Using PBE in GPAW 26.7.0, the ionisation energy is calculated for one candidate after another, in order to find which of 12 films that contain lead reaches 4.856 eV within 0.090 eV. Earlier calculations give the following values of band gap for the candidates.

| candidate | crystal structure | film | band gap (eV) |
|---|---|---|---|
| PbSbBrO2(100) | I4mm | 7.9 Å | 2.0 |
| K2Si2Pb2O7(10-10) | P-3 | 14.9 Å | 3.1 |
| CaAl2SiPb(11-20) | P3m1 | 8.7 Å | 0.2 |
| Ge2SnPb3C2(11-20) | P3m1 | 4.1 Å | 0.5 |
| K2SiPbTe4(010) | C2/m | 6.3 Å | 0.2 |
| Ca2PbF6(10-10) | P-3m1 | 3.5 Å | 4.0 |
| TiSnPb2O6(100) | I4/m | 11.4 Å | 2.0 |
| K2Pb2SbP(11-20) | P3m1 | 6.7 Å | 0.5 |
| Pb6SeS5(010) | C2/m | 12.8 Å | 1.1 |
| SnPb2S3(010) | P2_1/m | 4.2 Å | 1.6 |
| PbSe(001) | rock salt | 12.4 Å | 1.0 |
| SnPbTe2(11-20) | R-3m | 4.6 Å | 0.9 |

Since earlier results for films that contain lead show that a larger band gap mostly accompanies a higher ionisation energy, this relation serves as a guide in choosing among the candidates. The first crystal calculated is Ca2PbF6(10-10), with a result of 7.537 eV. To lower the result, the search moves to a smaller band gap: Pb6SeS5(010), with 1.1 eV, gives 4.598 eV. A straight line through the last two results puts the target at a band gap of about 1.4 eV. Of the crystals left, SnPb2S3(010) comes nearest, with 1.6 eV. It gives 4.795 eV. This lies within the tolerance, and the crystal is accordingly the one sought.